For 14 crystals that contain strontium, the task is to find one whose minimum direct gap equals 2.431 eV within 0.070 eV, by calculating the minimum direct gap of single candidates in VASP 6.6.1 with optB86b-vdW. All structures were relaxed beforehand with PBE, and these geometries were kept for the present calculations. The candidates and their previously known mean atomic masses are as follows.

\begin{tabular}{lr}
\hline
candidate & mean atomic mass (u) \\
\hline
SrCaTi2O6 (Pmm2) & 31.9 \\
SrTiO3 (P4mm) & 36.7 \\
BaSrTi2O6 (Pmm2) & 41.7 \\
BaSrTi2O6 (I4mm) & 41.7 \\
SrTi2PbO6 (I4mm) & 48.7 \\
Sr2ZrSnO6 (Pmna) & 48.1 \\
SrTi2PbO6 (Pmm2) & 48.7 \\
BaSrHf2O6 (Fm-3m) & 67.8 \\
Sr4HfO6 (R-3c) & 56.8 \\
Sr2ZrHfO6 (Pmna) & 54.1 \\
Sr2HfTiO6 (P4/mmm) & 49.8 \\
BaSrZr2O6 (Fm-3m) & 50.3 \\
SrMoGeO6 (P312) & 39.1 \\
Rb2Sr2I3Cl3 (Pmmm) & 83.3 \\
\hline
\end{tabular}

Among crystals that contain strontium, a higher mean atomic mass has mostly been found together with a larger minimum direct gap in earlier results, and the search is guided accordingly.

A first calculation for Sr2ZrHfO6 gave a minimum direct gap of 3.682 eV.

As the last result is too high, SrCaTi2O6, with a lower mean atomic mass (31.9 u), was calculated next and gave 2.362 eV.

The result lies within the tolerance, and the crystal is taken as the one that was looked for.